## Tuning of ScGeSnSbSe5 (P3m1) toward a target minimum direct gap by means of the biaxial strain in the (0001) plane

Runs at different values of the biaxial strain in the (0001) plane were performed with rVV10 in VASP 6.6.1 in order to bring the minimum direct gap of ScGeSnSbSe5 (P3m1) to 0.68 eV, within 0.01 eV. The settings accessible to the calculations are restricted to -2, -1, 0, +1 and +2 %.

Starting at 0 %, the calculation yields 0.72 eV. With the value too high and the direction of change not yet known, a second setting, -2 %, is tried. This gives 0.77 eV. A linear estimate from the last two runs places the target at about +1.6 %. The calculation is therefore performed at +2 %, the closest available setting, and yields 0.64 eV. The straight line through the two latest values crosses the target at roughly +0.8 %. Accordingly, +1 % is chosen as the nearest available setting, and 0.68 eV is obtained. This result meets the target within the tolerance. The search was accordingly concluded, four runs having been made in all.

The runs are summarized below in chronological order.

| strain (%) | minimum direct gap (eV) |
|---|---|
| 0 | 0.72 |
| -2 | 0.77 |
| 2 | 0.64 |
| 1 | 0.68 |